The task was to determine at which uniaxial strain along z SiC (zinc blende) has an energy above the undeformed crystal of 1.4 meV/atom to within 0.4 meV/atom. I answered it with r2SCAN runs in the unnamed code. The available settings are limited to -3, -2.5, -2, -1.5, -1 and -0.5 %, and I have no runs at any other value.

I started at -2 % and obtained 5.4 meV/atom.

The last value was too high. Because the energy rises as the crystal is deformed further, I chose -1 % for the next run, and it gave 1.3 meV/atom. The result lies within the tolerance of the target, so no further runs are needed.